Among 14 crystals of space group P6_3mc, we search for one with a maximum zone-centre phonon frequency without LO shift of 277 cm⁻¹ within 30 cm⁻¹. Candidates are computed one by one using PBE in VASP. For each candidate, the bulk modulus from earlier calculations is shown below.

| candidate | bulk modulus (GPa) |
|---|---|
| ZnHgSe2 | 48.21 |
| GeSiC2 | 191.78 |
| Ga2InSb3 | 41.03 |
| HgZnTe2 | 37.53 |
| ScGa2N3 | 153.08 |
| SiPbC2 | 133.01 |
| Zn3Te2Se | 46.82 |
| CdS | 54.79 |
| TiSiC2 | 177.79 |
| TaSiC2 | 198.58 |
| SrIn2SbP | 39.45 |
| HgS | 51.42 |
| ZnS | 68.30 |
| MoSiC2 | 208.82 |

Guided by earlier results for crystals of space group P6_3mc, in which a higher bulk modulus mostly accompanies a higher maximum zone-centre phonon frequency without LO shift, the search picks candidates accordingly.

Starting with ScGa2N3 yields 691 cm⁻¹. Since the value is too high, HgS is tried next, having a lower bulk modulus of 51.42 GPa. It yields 265 cm⁻¹. The result matches the target of 277 cm⁻¹, so this crystal is the one sought.